Search for a target mean nearest-neighbour distance among crystals of three elements

For 12 crystals of three elements, the question is which one reaches a mean nearest-neighbour distance of 1.7889 Å within 0.0500 Å. One candidate after another is calculated with AM05, using SIESTA.

Each candidate's mean atomic mass, known beforehand, is given in the following table.

| candidate | structure | mean atomic mass (u) |
|---|---|---|
| CaCuAs | P6_3/mmc | 59.5 |
| Cr2MoO9 | P-3m1 | 28.7 |
| Ga5AsN4 | I-4m2 | 48.0 |
| KMgSb | P4/nmm | 61.7 |
| Zn2GeO4 | I-42m | 38.2 |
| Sr4IBr7 | Cm | 86.4 |
| Ta3VN2 | P3m1 | 103.6 |
| MgCu2Ge | Heusler | 56.0 |
| ZrHfSe4 | I-4m2 | 97.6 |
| Zn3CdO4 | Pm | 46.6 |
| Zn2NCl | P3m1 | 45.1 |
| Pb4IBr7 | Cm | 126.3 |

Previous results show a trend within crystals of three elements: a higher mean atomic mass mostly goes with a larger mean nearest-neighbour distance. The search uses this to choose. First in line is Zn2NCl. Its calculated mean nearest-neighbour distance is 2.0319 Å. The value is above the target. Moving to a lower mean atomic mass, the search turns to Cr2MoO9 (28.7 u), which gives 1.8046 Å. In total two runs were needed to find the crystal that was looked for.